### A search over crystals that contain palladium for a chosen minimum direct gap

Which of 9 crystals that contain palladium has a minimum direct gap of 0.654 eV, give or take 0.050 eV? To answer this, we calculate the minimum direct gap of one candidate after another, using PBEsol in VASP 6.6.1. The crystal structures used here had been relaxed beforehand with PBE.

Below you find the mean atomic mass of each candidate, taken as known before the search starts.

| candidate | mean atomic mass (u) |
|---|---|
| PdPbF4 (I4/mcm) | 64.94 |
| BaPdF4 (I4/mcm) | 53.29 |
| Li2PdO2 (Immm) | 30.46 |
| PdPBr (P2_12_12_1) | 72.43 |
| Nb2Pd3S8 (Pbam) | 58.58 |
| SrPdF4 (I4/mcm) | 45.01 |
| KPd2O3 (R-3m) | 49.99 |
| Nb2Pd3Te8 (Pbam) | 117.37 |
| Rb4PdPtF12 (R-3m) | 48.41 |

The choice of candidates is guided by earlier results for crystals that contain palladium, in which a higher mean atomic mass mostly comes with a smaller minimum direct gap.

1. We start with PdPBr, whose minimum direct gap comes out as 0.324 eV.
2. That falls short of the target, so we move to BaPdF4, which has a lower mean atomic mass of 53.29 u. The calculation gives 1.219 eV.
3. A straight line through the last two results puts the target at a mean atomic mass of about 65.37 u. Nearest remaining: PdPbF4 (64.94 u), which gives 0.880 eV.

After three runs, the search ends without a match. Judging by the results so far and the rule that guided the search, the crystal we want should have a mean atomic mass between 64.94 u and 72.43 u, yet none of the untried candidates falls in that range. The closest result was that of PdPbF4, at 0.880 eV.